The task here is to find the pressure that brings the density of AlCu2Ir (R3m) to 11.48 g/cm³, with a tolerance of 0.02 g/cm³. The answer comes from calculations with PBEsol using VASP. Calculations are available only at the following settings: 0, 2.5, 5 and 7.5 GPa.

We start at 7.5 GPa and obtain 11.76 g/cm³.

The value so far is too high. Since pressure raises the density, the next setting should lie on the side this indicates, so we try 5 GPa. It gives 11.63 g/cm³.

A straight line through the last two runs reaches the target at about 2.1 GPa. The nearest available setting is 2.5 GPa, which gives 11.49 g/cm³.

With this, the target of 11.48 g/cm³ is met within the tolerance, and the search is complete.